The task is to find, among 12 crystals of two elements, one with a mean nearest-neighbour distance of 2.37 Å within 0.04 Å. The mean nearest-neighbour distance is calculated with PBE in GPAW, candidate by candidate.

For guidance, the table gives the mean atomic mass of every candidate, already known.

| candidate | structure | mean atomic mass (u) |
|---|---|---|
| TiNb | R-3m | 70 |
| SiGe9 | Imm2 | 68 |
| Sb2O3 | P-3m1 | 58 |
| AlP | wurtzite | 29 |
| CoF3 | ReO3 type | 29 |
| YAl3 | Cu3Au type | 42 |
| SiSn7 | I-42m | 107 |
| CsHg2 | cubic Laves | 178 |
| SiGe5 | P-62m | 65 |
| InAu | CsCl type | 156 |
| CaTe | rock salt | 84 |
| Ni2Mo | P6_3/mmc | 71 |

For crystals of two elements, earlier results link a higher mean atomic mass mostly to a larger mean nearest-neighbour distance. The next candidate is chosen accordingly.

Run 1, TiNb: 2.94 Å. Since the value is too high, we pick AlP, whose mean atomic mass is lower at 29 u. The result is 2.38 Å. That matches the target of 2.37 Å, so this crystal is the one sought. The search ends after two runs.